We have 13 crystals that contain aluminium and want the one whose minimum optical phonon frequency is 88.0 cm⁻¹, give or take 5.0 cm⁻¹. Each candidate is calculated separately with PET-OMat-S in UPET.

From earlier calculations we already know the bulk modulus of each candidate:

| candidate | bulk modulus (GPa) |
|---|---|
| InAlSb2 (P3m1) | 42.5 |
| ScAlCdTe2S2 (C2) | 24.9 |
| YHfNbAl (Pmm2) | 82.3 |
| Al2GaInSb4 (Pm) | 43.5 |
| TaAl2SbO8 (Cm) | 173.2 |
| Hf4AlInC2 (P-6m2) | 132.1 |
| Al2CoNi (I4/mmm) | 162.2 |
| Mg2AlCuS4 (I-42m) | 65.5 |
| Al3InSb3As (Cm) | 49.0 |
| Al3P2N (P3m1) | 95.2 |
| Al3BiSb2 (I-4m2) | 44.5 |
| Sc4AlN5 (R-3m) | 199.1 |
| AlInPt (half-Heusler) | 108.2 |

For crystals that contain aluminium, previous results suggest that the bulk modulus and the minimum optical phonon frequency tend to rise together. So a candidate with a higher bulk modulus is likely to have a higher minimum optical phonon frequency as well.

Starting with Al3BiSb2, the result is 50.9 cm⁻¹.

To bring the value up, the next candidate needs a higher bulk modulus. That is Al3P2N, with 95.2 GPa, which gives 90.2 cm⁻¹.

So this crystal is the one, found after two runs.